11 crystals that contain calcium. Looking for a maximum zone-centre phonon frequency without LO shift of 368.29 cm⁻¹ (within 20.00 cm⁻¹). One calculation per candidate, SevenNet-l3i5 in SevenNet. Volume per atom of the candidates, from earlier calculations:

```
candidate   structure  volume per atom (Å³)
CaGeH2O4        I-42d                10.541
BaCaHf2O6        Amm2                14.335
Ca2TiVO6       P4/mmm                11.581
Ca2ZrTiO6        I4/m                12.541
Ca2ZrTiO6      P4/mcc                12.586
Ca2NbSnO6      P4/mmm                13.477
CaLaPd4As4       C2/m                19.731
CaCuSO           Pmmm                16.291
CaLi2ZrS4          Pc                19.904
Ca2ScNbO6        I4/m                12.764
CaW2PbS6       P4/mmm                21.671
```

Earlier results on crystals that contain calcium: as the volume per atom rises, the maximum zone-centre phonon frequency without LO shift mostly falls. A larger volume per atom usually means a lower maximum zone-centre phonon frequency without LO shift. This guides which candidate to try. First calculation, Ca2ScNbO6: 801.99 cm⁻¹. Too high. Next comes CaCuSO, whose volume per atom is larger at 16.291 Å³. Its result is 369.22 cm⁻¹. This is the crystal we were looking for. The search ends.